Screening of crystals of space group P6_3/mmc that contain aluminium for a specified density

Which of 14 crystals of space group P6_3/mmc that contain aluminium has a density of 3.195 g/cm³, within 0.200 g/cm³? Candidates are calculated one by one, using PET-OMAD-S in UPET. For guidance, the mean atomic mass of each candidate, already known, is tabulated below.

```
candidate  mean atomic mass (u)
Nb4AlC3                      54
LiAlGa                       35
AlSn2N                       70
Ti2AlN                       34
Ti2AlC                       34
Hf3Al3C5                     61
AlAgO2                       42
NaAlO2                       20
Sc2Al                        39
Ti3AlC2                      32
Zr3Al3C5                     38
Ti3Al3C5                     26
LuAl3C3                      42
Nb3AlC2                      55
```

In crystals of space group P6_3/mmc that contain aluminium, earlier calculations show the density tending to be higher when the mean atomic mass is higher. Candidates are chosen with this in mind.

1. First candidate: Ti3Al3C5, giving a density of 4.077 g/cm³.
2. Being too high, this points towards a lower mean atomic mass. The candidate NaAlO2, with a mean atomic mass of 20 u, gives 3.028 g/cm³.

This is the crystal sought, and the search ends after two runs.